Search over share of Se replaced by S for a target volume per atom in NbAu3Se4 (P-43m)

For NbAu3Se4 (P-43m), we look for the share of Se replaced by S that gives a volume per atom of 27.52 Å³ within 0.08 Å³, using PET-OMAD-S calculations in UPET. We restrict the calculations to the settings 0, 25, 50 and 75 %, since the setup admits no others.

At 50 %, the first calculation yields 26.30 Å³.

The result falls short of the target. We test 75 % to learn which way the value moves and get 25.83 Å³.

Since the last step worsens the result, we cross to 25 % and find 26.84 Å³.

We keep the direction and extend it to 0 %. The result is 27.46 Å³.

This lies within the tolerance, and the search ends after four runs.